Search over biaxial strain in the plane normal to [111] for the target shortest interatomic distance of BP (zinc blende)

Runs with r2SCAN in the unnamed plane-wave code determine at which biaxial strain in the plane normal to [111] the shortest interatomic distance of BP (zinc blende) equals 1.926 Å, within 0.002 Å. We can run calculations only at -2.5, -2.08, -1.67, -1.25, -0.83, -0.42 and 0 %.

Starting at 0 %, the calculation gives 1.965 Å. The value so far is too high. Since stretching a crystal usually moves its atoms apart, the search moves to -0.83 %, which gives 1.952 Å. The last two runs, joined by a straight line, point to roughly -2.49 %. At -2.5 %, the nearest available setting, the result is 1.927 Å. The target of 1.926 Å is met within the tolerance, so no further run is needed.

All runs described above appear in the table below, in the order in which they ran.

| strain (%) | shortest distance (Å) |
|---|---|
| 0 | 1.965 |
| -0.83 | 1.952 |
| -2.5 | 1.927 |